**A crystal with a chosen maximum zone-centre phonon frequency without LO shift among crystals that contain strontium**

Which of 13 crystals that contain strontium has a maximum zone-centre phonon frequency without LO shift of 829.4 cm⁻¹, within 30.0 cm⁻¹? The maximum zone-centre phonon frequency without LO shift is calculated for one candidate at a time with PET-OMat-S in UPET 0.3.1.

Previous calculations supply the following values of bulk modulus:

```json
[
  {"candidate": "Sr2PdWO6", "structure": "Fm-3m", "bulk modulus (GPa)": 127.3},
  {"candidate": "SrPd2", "structure": "cubic Laves", "bulk modulus (GPa)": 78.0},
  {"candidate": "SrCoGe2O6", "structure": "C2/c", "bulk modulus (GPa)": 93.4},
  {"candidate": "SrCaRu2O6", "structure": "Fm-3m", "bulk modulus (GPa)": 154.2},
  {"candidate": "BaSrIn4P4", "structure": "P-3m1", "bulk modulus (GPa)": 48.4},
  {"candidate": "SrTiNi2Sb2", "structure": "R3m", "bulk modulus (GPa)": 71.3},
  {"candidate": "SrTe", "structure": "rock salt", "bulk modulus (GPa)": 33.6},
  {"candidate": "SrAuH3", "structure": "cubic perovskite", "bulk modulus (GPa)": 73.2},
  {"candidate": "Sr2GaAsN4", "structure": "P4mm", "bulk modulus (GPa)": 104.4},
  {"candidate": "SrFeRu2O6", "structure": "Fm-3m", "bulk modulus (GPa)": 162.9},
  {"candidate": "Sr10As5Br4Cl", "structure": "R-3m", "bulk modulus (GPa)": 25.6},
  {"candidate": "SrZrO3", "structure": "cubic perovskite", "bulk modulus (GPa)": 152.4},
  {"candidate": "Sr3Ir2S7", "structure": "C2/m", "bulk modulus (GPa)": 61.8}
]
```

The choice of candidate follows a pattern seen earlier for crystals that contain strontium. Where the bulk modulus is higher, the maximum zone-centre phonon frequency without LO shift is mostly higher as well.

The calculation for Sr2GaAsN4, the first candidate, gives 766.8 cm⁻¹. The last value is too low. A higher bulk modulus points to Sr2PdWO6, at 127.3 GPa, which gives 819.2 cm⁻¹. This crystal is therefore the one sought, and the search ends after two runs.